**Finding the pressure that gives ReO3 (ReO3 type) a chosen minimum optical phonon frequency**

For ReO3 (ReO3 type), we look for the pressure that gives a minimum optical phonon frequency of 229.1 cm⁻¹, to within 0.9 cm⁻¹. Each run is a MACE-MPA-0 calculation in MACE. Only the settings 0, 5, 10 and 20 GPa are open to calculation, and no values in between can be tried.

Starting at 5 GPa, we find 238.9 cm⁻¹. Too high, then. One point says nothing about direction, so we add a run at 10 GPa and obtain 244.5 cm⁻¹. A linear estimate from the last two runs puts the target near -3.8 GPa. The nearest setting we can use is 0 GPa, and it gives 229.7 cm⁻¹. The search is finished, since this value is close enough to 229.1 cm⁻¹. It took three runs.